### Screening crystals that contain silicon by minimum direct gap

Here is the search for a minimum direct gap of 3.4 eV, within 0.1 eV, among 10 crystals that contain silicon. Each candidate was calculated in turn with mBJ in VASP. Relaxation of the structures was done earlier, with PBE.

For guidance I had the mean atomic mass of all candidates already, as in this table.

| candidate | structure | mean atomic mass (u) |
|---|---|---|
| Zr2HfSiO8 | Pmm2 | 43 |
| Hf2TiSiO8 | I-4m2 | 47 |
| SiGe | Pmm2 | 50 |
| ZnSiO3 | C2/m | 28 |
| ZrSiO4 | P-42_1m | 31 |
| Hf2SiSnO8 | I-4m2 | 53 |
| Hf2SiN4 | Cc | 63 |
| Si3GeO8 | P-4 | 24 |
| Mg2SiCO6 | R32 | 18 |
| SnSiO4 | P6_3 | 35 |

For crystals that contain silicon, previous results suggest that the mean atomic mass and the minimum direct gap mostly move in opposite directions. Candidates with a higher mean atomic mass should therefore have a smaller minimum direct gap, and I chose on that basis.

The first candidate was Si3GeO8, and its minimum direct gap came out as 7.9 eV.

Too high, so I picked Hf2SiN4, whose mean atomic mass of 63 u is higher. Its result was 3.4 eV.

This one fits, and the search ended after two runs.